### Thickness of a film with (11-20) faces needed to reach a target band gap in Zn2AsBr (R3m)

Using HSE06 in the unnamed plane-wave code, we determine at which thickness of a film with (11-20) faces the band gap of Zn2AsBr (R3m) comes to 3.270 eV, within 0.080 eV. The crystal structures were relaxed beforehand with LDA, a different method from the one used for the values here. The data set covers the settings 4, 6.1, 8.1 and 10.1 Å and no others.

At 6.1 Å, the starting point, the result is 2.318 eV. Too low so far. A second point is needed to see the direction, and the run at 8.1 Å gives 2.111 eV. The last step went the wrong way, so the next run is on the other side, at 4 Å. It gives 3.284 eV. Since this lies within the tolerance, the search is finished.